Sought: a crystal, out of 11 crystals of space group P1, whose Young's modulus is within 10.00 GPa of 406.11 GPa. Method: PET-MAD-S 1.6+D3(BJ). Program: UPET. One candidate per run.

The mean nearest-neighbour distance of each candidate, known from earlier calculations, is listed below.

| candidate | mean nearest-neighbour distance (Å) |
|---|---|
| Al2Ga8Sb6As3P | 2.5054 |
| Al3GaB2N6 | 1.6897 |
| ZrHfBr7Cl | 2.5241 |
| Zr2Br7Cl | 2.5337 |
| V4AlGaBi2O16 | 1.7996 |
| Al4Cu4TeSe3S4 | 2.3273 |
| Al4Cu4Te3SeS4 | 2.3557 |
| AlGa3In2As3P3 | 2.4120 |
| Al2Cu2TeSeS2 | 2.3415 |
| Sc5Ga2InN8 | 2.0330 |
| Al10GaBN12 | 1.8164 |

The selection uses a trend seen in earlier results for crystals of space group P1: a larger mean nearest-neighbour distance mostly comes with a lower Young's modulus.

The first candidate is Al4Cu4TeSe3S4. Its Young's modulus comes out as 80.84 GPa. Below target, so the next choice is Al3GaB2N6, with a smaller mean nearest-neighbour distance of 1.6897 Å. It yields 399.78 GPa. This crystal satisfies the tolerance for the target value 406.11 GPa, which ends the search after two runs.